**Finding the share of C replaced by N that gives SiC (zinc blende) a target lattice parameter a**

The aim of this search is to find the share of C replaced by N at which the lattice parameter a of SiC (zinc blende) reaches 4.3520 Å, within 0.0010 Å. Each run is a PBEsol calculation in VASP. Only the settings 0, 3.7, 6.25 and 12.5 % can be computed.

The search starts at 0 %, where the result is 4.3591 Å. With the first run at the edge of the available settings already too high, the search can only continue in one direction. It proceeds to 6.25 %, where the result is 4.3466 Å. From the last two runs, a linear estimate puts the target at about 3.5 %. The run is made at 3.7 %, the nearest available setting, and gives 4.3514 Å. That is close enough to the target of 4.3520 Å, and the search stops after three runs.

The table below lists every run described above, in the order in which it was made.

```
share replaced (%)   a (Å)
0                   4.3591
6.25                4.3466
3.7                 4.3514
```